Goal: find among 11 crystals that contain bromine a crystal whose maximum zone-centre phonon frequency without LO shift is 350 cm⁻¹, within 20 cm⁻¹. Each candidate was calculated separately with r2SCAN+D3(BJ) in GPAW 26.7.0.

Each candidate's mean nearest-neighbour distance had been calculated earlier. These values are given below.

| candidate | structure | mean nearest-neighbour distance (Å) |
|---|---|---|
| TiPbBr6 | P312 | 2.581 |
| GePBr | P6_3mc | 2.517 |
| NaBr | rock salt | 2.946 |
| HgBr2 | P4_2/nmc | 2.657 |
| BiBr | C2/m | 2.941 |
| HgBr | I4/mmm | 2.598 |
| ZrPbBr6 | P312 | 2.685 |
| Ca2H2BrCl | P4mm | 2.510 |
| SnPbBr6 | P312 | 2.681 |
| GePbBr6 | P312 | 2.564 |
| SiBr3 | C2/m | 2.209 |

The choice followed earlier results for crystals that contain bromine, in which a larger mean nearest-neighbour distance was mostly accompanied by a lower maximum zone-centre phonon frequency without LO shift.

The search began with HgBr. Its maximum zone-centre phonon frequency without LO shift was 206 cm⁻¹. This was too low, so a crystal with a smaller mean nearest-neighbour distance came next: Ca2H2BrCl, whose mean nearest-neighbour distance is 2.510 Å. It gave 1055 cm⁻¹. The last two results, on a straight line, pointed to a mean nearest-neighbour distance of about 2.583 Å. Among those left, TiPbBr6 (2.581 Å) was nearest. Its result was 242 cm⁻¹. Joining the last two results by a straight line gave a mean nearest-neighbour distance of about 2.572 Å. We took GePbBr6, the nearest remaining candidate at 2.564 Å, and got 215 cm⁻¹. For GePbBr6, the value moved away from the target, which showed that the mean nearest-neighbour distance was not the only factor. We carried on with the search. Since the result was too low, we chose GePBr, with a smaller mean nearest-neighbour distance (2.517 Å). Its result was 363 cm⁻¹. That matched the target of 350 cm⁻¹, and no further crystals were checked.